Identifying a crystal with a set minimum direct gap among crystals of four elements

Among 15 crystals of four elements, we search for one with a minimum direct gap of 0.6 eV within 0.1 eV. Candidates are computed one by one using HSE06 in VASP. Prior to these calculations, the geometries were relaxed using PBE.

Each candidate's mean atomic mass, available beforehand, is tabulated below.

| candidate | structure | mean atomic mass (u) |
|---|---|---|
| Ti2SnPbO6 | P4mm | 51.76 |
| NaLi4Ag3S4 | P-43m | 41.88 |
| SrSnBi2O6 | R32 | 72.03 |
| Al3In2BN6 | P3m1 | 33.79 |
| ZrHf2TiS8 | C222 | 62.71 |
| LaCuSO | P-6m2 | 62.63 |
| Li2TiMoO6 | Pmm2 | 25.37 |
| ScGaCu2O4 | P-3m1 | 38.22 |
| NaZr2BiO6 | P4mm | 51.04 |
| Zr2TiSiO8 | Cmmm | 32.20 |
| InSbTeS2 | Imm2 | 85.66 |
| Zn2Cd2TeS3 | P3m1 | 72.42 |
| AlSbAsP | P3m1 | 63.66 |
| Al2GaInO6 | R3 | 33.45 |
| Sr2ZrTiO6 | I4/m | 41.03 |

Among crystals of four elements, a higher mean atomic mass has mostly gone with a smaller minimum direct gap in earlier results. The choice of candidates follows this trend.

First in line is Al3In2BN6, with a minimum direct gap of 1.1 eV. Since the value is too high, Sr2ZrTiO6 is tried next, having a higher mean atomic mass of 41.03 u. It yields 4.1 eV. With Sr2ZrTiO6, the rule of thumb based on mean atomic mass fails, and the result moves away from the target. The search continues. Next is InSbTeS2, whose mean atomic mass of 85.66 u is higher. Its result is 0.6 eV. Since this agrees with the target of 0.6 eV, the search ends with this crystal.